The problem is to find which of 8 crystals with the rock-salt structure has an effective electron mass of 0.340 mₑ, within 0.008 mₑ. The effective electron mass is calculated with LDA (VWN) in FLEUR MaX-R8.1, for one candidate at a time. All structures entered the calculations in the form obtained from an earlier relaxation with PBEsol. The band gap of each candidate is known from earlier calculations and is listed in the following table.

```
candidate,band gap (eV)
KF,5.904
SrS,2.228
RbF,5.398
MgS,2.591
SrTe,1.552
SrO,3.154
LiF,8.990
CsF,5.205
```

Earlier results for crystals with the rock-salt structure show that those with a larger band gap mostly have a larger effective electron mass as well. This guides the choice of the next candidate.

The search starts at LiF, whose calculated effective electron mass is 0.909 mₑ. The value lies above the target, which points to a crystal with a smaller band gap. For SrTe, with 1.552 eV, the result is 0.337 mₑ. This meets the requirement, and the search is complete after two runs.